How the biaxial strain in the (0001) plane must be set to reach the wanted effective electron mass in LaYAl2O6 (R32)

Task: determine the biaxial strain in the (0001) plane for which the effective electron mass of LaYAl2O6 (R32) equals 1.41 mₑ to within 0.01 mₑ, using PBE calculations in VASP. We may carry out runs at -1.5, -0.75, 0, +0.75 and +1.5 % and at no intermediate or additional settings.

A first calculation at 0 % yields 1.31 mₑ.
The result is too low. To find the direction a second run is needed: at +1.5 % it gives 1.45 mₑ.
A linear estimate from the last two runs puts the target near +1.07 %. We take the closest setting, +0.75 %, and obtain 1.39 mₑ.
The target of 1.41 mₑ falls between the results for +0.75 % and +1.5 %, which are adjacent settings, yet neither result is within the tolerance. We therefore report the closest, +0.75 %, at 1.39 mₑ. Linear interpolation between the two places the target at roughly +1.00 %.